Question: at which pressure does the band gap of GeO2 (rutile) reach 3.572 eV, within 0.020 eV? Calculations with HSE06 in VASP 6.6.1 are used to answer it. Structural relaxation was done in advance, with PBEsol. For this search, runs are limited to 0, 2, 4 and 8 GPa.

At 0 GPa, the first calculation yields 3.468 eV. The first run used the outermost setting and gave a value that is too low. Only settings on one side remain, so the next run uses 2 GPa. It gives 3.576 eV. The value is within the tolerance. The search ends.